Problem: determine the pressure that gives ZrZnAl2N4 (Pm) a band gap of 3.77 eV ± 0.01 eV. Method: HSE06@PBE, as run in GPAW 26.7.0. Before these calculations, the structures had been relaxed with a different method, PBEsol. Runs can be carried out at 0, 3, 6 and 9 GPa, and at no other setting.

The search starts at 6 GPa. The result there is 3.88 eV. This is too high. One run does not show which direction to take, so a second run is made at 0 GPa, giving 3.74 eV. Since the target falls between the values at 0 GPa and 6 GPa, the next run is at 3 GPa. It gives 3.81 eV. Thus no setting qualifies. The target of 3.77 eV is bracketed by 0 GPa and 3 GPa, adjacent in the list of settings, and both fall outside the tolerance. Closest: 0 GPa, with 3.74 eV. Linear interpolation between the two results: about 1.3 GPa.

The table that follows summarizes every run above, ordered as performed.

| pressure (GPa) | band gap (eV) |
|---|---|
| 6 | 3.88 |
| 0 | 3.74 |
| 3 | 3.81 |